**Screening crystals of space group P-3m1 for a prescribed maximum lasting d-shell moment**

Among 8 crystals of space group P-3m1, we look for one with a maximum lasting d-shell moment of 2.82 μB within 0.10 μB. The maximum lasting d-shell moment is calculated for one candidate at a time with PBEsol+DMFT in w2dynamics 1.1.5 on the bands of Quantum ESPRESSO 7.5. All crystal structures had previously been relaxed using r2SCAN+rVV10. The DMFT results are for the paramagnetic state at 600 K.

We list the maximum instantaneous d-shell moment of the candidates in the table below. The values are taken from earlier calculations.

| candidate | max. instantaneous moment of a d shell (μB) |
|---|---|
| CoH2O2 | 2.9 |
| TiNbSe2S2 | 1.7 |
| Ga2Fe2Se5 | 3.8 |
| Ga2Fe2S5 | 3.8 |
| NiPtO4 | 1.2 |
| NbSnSe2S2 | 1.7 |
| Ga2Fe2Te5 | 3.9 |
| Ga2Fe2O5 | 3.9 |

Earlier results are available for crystals of space group P-3m1. They show that the maximum lasting d-shell moment mostly rises with the maximum instantaneous d-shell moment, so a larger maximum instantaneous d-shell moment points to a larger maximum lasting d-shell moment. This guides the selection.

The search starts with TiNbSe2S2, which gives 0.16 μB. The value lies below the target. The next choice is Ga2Fe2Se5, with a larger maximum instantaneous d-shell moment of 3.8 μB. It gives 3.80 μB. A linear estimate from the last two results places the target near a maximum instantaneous d-shell moment of 3.2 μB. The closest remaining candidate is CoH2O2, at 2.9 μB, which gives 2.88 μB. This crystal is the one that was sought. Its value matches the target of 2.82 μB within the tolerance.